Fe5Co4Ni (P4/mmm): biaxial strain in the (001) plane required for a target volume per atom

We seek the biaxial strain in the (001) plane at which the volume per atom of Fe5Co4Ni (P4/mmm) reaches 11.35 Å³ within 0.01 Å³, using calculations with EAM in LAMMPS 22 Jul 2025. Calculations are available only at -1, -0.5, 0, +0.5 and +1 %.

We start at 0 %, which gives 11.40 Å³.

The current value is too high, and stretching a crystal usually gives it more volume. Accordingly, -0.5 % is tried next and yields 11.38 Å³.

From a straight line through the last two results, the target lies at about -1.25 %. We run at -1 %, the nearest setting available, and obtain 11.35 Å³.

The result matches the target of 11.35 Å³ within tolerance, and no further runs are needed.